My question here is which of 12 crystals of space group P4/mmm reaches a Debye temperature of 592 K, with a tolerance of 7 K. I answered it by calculating candidates one after another with rigid-ion Morse in LAMMPS 22 Jul 2025.

The table below gives the mean nearest-neighbour distance for each candidate, as obtained in earlier calculations.

| candidate | mean nearest-neighbour distance (Å) |
|---|---|
| SrAl2SnO6 | 2.01 |
| SrZrAl2O6 | 1.99 |
| CaZr2ZnO6 | 2.23 |
| Ba4CaSn5O15 | 2.21 |
| Sr3Ti2SnO9 | 2.13 |
| BaCaZr2O6 | 2.24 |
| SrCaGe2O6 | 2.04 |
| SrZnO2 | 2.41 |
| SrZnSn2O6 | 2.18 |
| Ba2ZrSnO6 | 2.24 |
| Sr3Zr2SnO9 | 2.23 |
| CaTi2ZnO6 | 2.07 |

To choose among the candidates, I rely on a trend seen in earlier results for crystals of space group P4/mmm: where the mean nearest-neighbour distance is larger, the Debye temperature is mostly lower.

1. A first calculation, for SrCaGe2O6, gives 671 K.
2. As the value is too high, I went on to Sr3Ti2SnO9, whose mean nearest-neighbour distance of 2.13 Å is larger. The calculation gives 596 K.

This is the crystal I was looking for, so the search ends here, after two runs.